Calculations with HSE06@PBE in GPAW were used to find the biaxial strain in the (0001) plane at which LiNbO2 (P6_3/mmc) attains a minimum direct gap of 2.545 eV, within 0.010 eV. Before the present calculations, all structures had been relaxed using PBEsol. Results can be obtained at -1.5, -0.75, 0, +0.75 and +1.5 %, and at no other settings.

The calculation at 0 %, the first of the series, gave 2.430 eV. As the value was too low and the direction of change was not yet known, a second run was made at -1.5 %. It gave 2.552 eV.

The value agrees with the target of 2.545 eV within the tolerance, and the search was therefore stopped after two runs. Between the runs, exactly 2.545 eV is reached by interpolation at about -1.414 %.